We sought the pressure at which the band gap of ZnSnO2 (P4mm) reaches 1.189 eV within 0.040 eV, using PBE+D3(BJ) calculations in Quantum ESPRESSO. Calculations are available only at the following settings: 0, 1, 2 and 4 GPa.

At 2 GPa, the calculation gives 1.083 eV. The value falls short of the target. To establish the direction of change, a second calculation was performed at 0 GPa, yielding 1.487 eV. Since the target falls between the values obtained at 0 GPa and 2 GPa, we chose 1 GPa, which lies between them. This yields 1.264 eV. Although the target of 1.189 eV is bracketed by the results at the adjacent settings 1 GPa and 2 GPa, neither result lies within the tolerance. Of the two, 1 GPa comes closest, giving 1.264 eV. Interpolating linearly between them places the target near 1.4 GPa.